Goal: a maximum atomic spin moment of 0.77 μB ± 0.04 μB for NiO (single layer), by varying the biaxial strain in its plane. Calculations: LDA, Quantum ESPRESSO 7.5. The available settings are -1.5, 0, +0.75 and +1.5 %, and no others.

A first run at 0 % yields 0.38 μB. Too low, and one run shows no direction, so a second run follows at +1.5 %: 0.76 μB. This is within the tolerance of the target, so the search ends.